Using PBE in CP2K 2026.2, we look for the share of Ge replaced by Si that brings the density of LaNi2Ge2 (Fmmm) to 7.4 g/cm³, with a tolerance of 0.1 g/cm³. The available settings are limited to 0, 25, 50, 75 and 100 %.

The first calculation is done at 25 %. It comes out at 7.2 g/cm³. The result falls short of the target, but one point alone gives no direction. A second run at 0 % yields 7.5 g/cm³. The result is close enough to the target, so we are done after two runs.